Which of 11 crystals of space group C222 has a Debye temperature of 463.3 K, within 20.0 K? The Debye temperature is calculated for one candidate at a time with PET-OMat-S in UPET 0.3.1.

For each candidate, earlier calculations provide the volume per atom:

```
candidate     volume per atom (Å³)
Al4GaInAs6                  24.490
PdPtSn8                     24.892
ZrHf2TaSi8                  15.935
Lu2Fe3NiB4C2                10.695
TaVSi4                      13.817
Fe3CoB4                      7.940
NiCu2Ir2Ru3                 13.221
Zr2NbGe6                    17.713
Ga6AsP5                     21.324
V2Zn5In                     15.944
Ta2NbSi6                    14.727
```

Guiding the choice is a trend seen in earlier results for crystals of space group C222: a larger volume per atom mostly goes with a lower Debye temperature.

Starting with Ta2NbSi6, the calculation gives 545.6 K.

For V2Zn5In, chosen for its larger volume per atom of 15.944 Å³ after a result that was too high, the calculation gives 192.3 K.

The last two results, joined by a straight line, point to a volume per atom of about 15.010 Å³. Taking ZrHf2TaSi8 (15.935 Å³), the closest remaining, gives 473.3 K.

Since the result falls within the tolerance of the target, this crystal is the answer and the search ends.